Target maximum atomic spin moment: a search among crystals that contain sulfur

Search over 10 crystals that contain sulfur. Target maximum atomic spin moment: 0.87 μB within 0.04 μB. Each candidate is a separate r2SCAN+rVV10 calculation in the unnamed plane-wave code. Structures come from an earlier relaxation with PBE+D3(BJ).

Known densities of states near the Fermi level from earlier calculations, listed by candidate:

```
candidate,DOS within 0.2 eV of the Fermi level (states/eV per atom)
VMnSe2S2 (P-6m2),0.324
VInSe2S2 (P3m1),0.411
ScVSe2S2 (P3m1),0.267
VFeSe2S2 (P-6m2),0.323
HfVS4 (P2/m),0.341
VAsSe2S2 (P3m1),0.251
VBiSe2S2 (P3m1),0.377
VCoSe2S2 (P-6m2),0.379
VPSe2S2 (P3m1),0.220
VWS4 (P-6m2),0.141
```

The search relies on earlier results for crystals that contain sulfur. In these, the maximum atomic spin moment is mostly larger where the density of states near the Fermi level is higher. The search starts with VMnSe2S2, which gives 2.62 μB. Too high. So the next pick has a lower density of states near the Fermi level. VWS4, with 0.141 states/eV per atom, gives 0.84 μB. This is the crystal the search was for. The search ends.